### Finding the share of S replaced by Se at which HfS2 (CdI2 type) reaches a target density

We want the share of S replaced by Se at which HfS2 (CdI2 type) has a density of 6.58 g/cm³. A tolerance of 0.07 g/cm³ is allowed. The runs use PBE+D3(BJ) in VASP. The available settings are 0, 25, 50, 75 and 100 %. No other values can be run.

At 100 %, the first run gives 7.69 g/cm³. The first run used the setting at one end of the range, and its value came out too high. Only settings on one side remain, so 50 % is next. It gives 6.98 g/cm³. Draw a straight line through the last two points. It hits the target near 22 %. The next run is at 25 % and gives 6.62 g/cm³. Close enough. The search stops after three runs.